A value of the thickness of a film with (11-20) faces is sought for which GaAlN2 (P3m1) has an electron affinity of 3.837 eV, within 0.020 eV. The electron affinity is calculated with PBE+D3 using VASP 6.6.1. The crystal structures were relaxed beforehand with PBEsol. The available settings are restricted to 4.7, 6.3, 7.9 and 9.4 Å.

The search is begun at 9.4 Å, where 3.467 eV is found. At the outermost setting used in the first run, the value came out too low, which leaves only the settings on one side. Of these, 6.3 Å is taken next and gives 3.575 eV. The last step went in the right direction but not far enough, so 4.7 Å is tried next. It gives 3.832 eV. With this result inside the tolerance, the search is complete after three runs.